Dependence of the mean nearest-neighbour distance of BP (zinc blende) on biaxial strain in the (001) plane

The biaxial strain in the (001) plane is sought at which BP (zinc blende) has a mean nearest-neighbour distance of 1.9570 Å, with a tolerance of 0.0020 Å. Calculations with PBEsol in GPAW decide the question. Only the settings -2.4, -1.2, 0, +1.2 and +2.4 % can be computed.

A first calculation at -2.4 % returns 1.9347 Å.
The setting -1.2 % is chosen next, since the value so far is too low and stretching a crystal usually moves its atoms apart. The calculation at -1.2 % gives 1.9464 Å.
A straight line through the two most recent runs puts the target at roughly -0.1 %. The next run uses 0 %, the closest possible setting, and yields 1.9583 Å.
The deviation from 1.9570 Å is within the tolerance. The search is complete after three runs.